The aim is to find which of 11 crystals of space group Pm has a maximum zone-centre phonon frequency without LO shift of 838.3 cm⁻¹, to within 30.0 cm⁻¹. The maximum zone-centre phonon frequency without LO shift is calculated with PET-OMat-S+D3(BJ) in UPET, one candidate at a time.

Previous calculations give the mean nearest-neighbour distance for each of the candidates. These values are set out in the table that follows.

```
candidate,mean nearest-neighbour distance (Å)
InSb3Te4Se2,2.9191
BiSb3Te6,3.0245
GaInSe2,2.5542
Mo4Te3SeS4,2.4846
HfMoO5,1.8897
ZrSn3Se5S3,2.6296
ZrHfP2Cl2,2.5552
Mo2TeSe2S,2.5166
HfSn3Se5S3,2.6263
TiSn3Se5S3,2.5908
V3B3N8,1.6400
```

In earlier results for crystals of space group Pm, a lower maximum zone-centre phonon frequency without LO shift was mostly found where the mean nearest-neighbour distance was larger. This relation, limited to crystals of space group Pm, is used to select candidates. The search starts with TiSn3Se5S3, which gives 315.2 cm⁻¹. The result is below the target, which points to a crystal with a smaller mean nearest-neighbour distance. HfMoO5, whose mean nearest-neighbour distance is 1.8897 Å, gives 820.2 cm⁻¹. The search therefore ends here, after two runs, with this crystal as the answer.